At what biaxial strain in the (001) plane does the mean nearest-neighbour distance of BaZrSb6 (C2/m) come to 2.965 Å? A result within 0.001 Å is accepted, and each run is made with PET-MAD-S 1.6 in UPET. The settings at which a calculation may be performed are restricted to -2.4, -1.2, 0, +1.2 and +2.4 %.

First, the calculation is carried out at 0 %. The result is 2.955 Å. It is known that stretching a crystal usually moves its atoms apart. With the current value too low, the setting is therefore moved to +1.2 %, and 2.960 Å is obtained. A straight-line estimate from the last two runs gives approximately +2.4 %. The nearest possible setting, +2.4 %, is taken, and a value of 2.965 Å results. The result agrees with the target within the tolerance, so the search is stopped after three runs.